### Which thickness of a film with (010) faces gives Mg2TeS (Cm) the mean nearest-neighbour distance we want?

I want the mean nearest-neighbour distance of Mg2TeS (Cm) to come to 2.473 Å, within 0.002 Å, and I search for the thickness of a film with (010) faces that achieves this with PBE calculations in VASP 6.6.1. You can choose among 4.3, 6.5, 8.7 and 10.8 Å, since these are the settings at which runs can be done.

My first run, at 6.5 Å, gives 2.505 Å. Since the result is too high and one run shows no direction, I add a run at 8.7 Å. It gives 2.506 Å.

I went in the wrong direction. The next run is at 4.3 Å, on the other side, and it yields 2.474 Å. That is close enough to 2.473 Å, and the search ends.

The table below lists all the runs I have just described, in the order in which I made them.

```
thickness (Å)  mean nearest-neighbour distance (Å)
6.5                                          2.505
8.7                                          2.506
4.3                                          2.474
```